Finding the biaxial strain in the (0001) plane that gives MgHgS2 (R3m) a set mean nearest-neighbour distance

Find, with LDA in CP2K 2026.2, the biaxial strain in the (0001) plane that gives MgHgS2 (R3m) a mean nearest-neighbour distance of 2.461 Å within 0.002 Å. Runs can be made at -3.6, -2.4, -1.2 and 0 % only.

At -2.4 %: 2.448 Å. Value too low. Since stretching a crystal usually moves its atoms apart, next: -1.2 %, giving 2.457 Å.

Still short of the target, so the next run goes further, to 0 %, and gives 2.466 Å. No setting meets the tolerance. -1.2 % and 0 % are neighbours whose results bracket 2.461 Å, and the closer one is -1.2 % (2.457 Å). Linear interpolation puts the target near -0.7 %.